### Matching a required volume per atom of Si (diamond) through the biaxial strain in the (001) plane

The aim of this part was to find the biaxial strain in the (001) plane at which the volume per atom of Si (diamond) reached 19.826 Å³, within 0.040 Å³. To answer this, calculations were run with PBEsol in VASP. Runs were possible only at the settings -3, -2, -1 and 0 %, so the calculations were limited to these values.

The first run, at 0 %, gave 20.071 Å³. At this point the value was too high. From physics, stretching a crystal usually gives it more volume. Following this, −2 % was run next and gave 19.581 Å³. A linear estimate from the last two runs put the target at about −1.0 %. The closest setting available was −1 %, and the run there gave 19.828 Å³. This result was close enough to the target of 19.826 Å³, and the search was stopped after three runs.